At which pressure does the mean nearest-neighbour distance of K4ZnAs2 (R-3m) come to 2.8926 Å, within 0.0040 Å? This was determined from r2SCAN calculations in GPAW 26.7.0. Calculations can be carried out at 0, 0.5, 1 and 1.5 GPa only.

Starting at 0 GPa, the result is 2.9010 Å.

The value so far is too high. Since pressure usually brings the atoms closer together, the next run uses 0.5 GPa, which gives 2.8811 Å.

The closest result is 2.9010 Å, obtained with 0 GPa, and it is still outside the tolerance. The target of 2.8926 Å lies between the results for 0 GPa and 0.5 GPa, which are neighbouring settings, so no further setting can be tried. Linear interpolation gives about 0.21 GPa as the point where the target would be reached.